Among 12 crystals of space group Pm, a crystal with a shear modulus of 11 GPa, within 2 GPa, was sought. Candidates were calculated one after another with SevenNet-0 in SevenNet. The formation energy of each candidate was already known from earlier calculations and is listed below.

```
candidate    formation energy (eV/atom)
Hf2TiTaSi4                        −0.76
Ni4Pt2Si5Ge                       −0.46
VNiSiGe                           −0.34
Ni2PdIrGe4                        −0.38
AlIn5P6                           −0.28
NiPdPt2Si4                        −0.60
Hf2TiVSi4                         −0.68
Ge3Sn2Pb3                          0.20
In4Sb2AsP                         −0.14
CoNi3Si2Ge2                       −0.40
Hf2TiNbSi4                        −0.78
Ni3PdGe4                          −0.34
```

Earlier results for crystals of space group Pm showed that those with a higher formation energy mostly had a lower shear modulus, and this guided the choice of candidates. First, Hf2TiTaSi4 was calculated, with a result of 62 GPa. To bring the value down, the search moved to a higher formation energy: In4Sb2AsP, with −0.14 eV/atom, gave 12 GPa. It was thus the crystal the search had aimed at, and no further candidates were examined.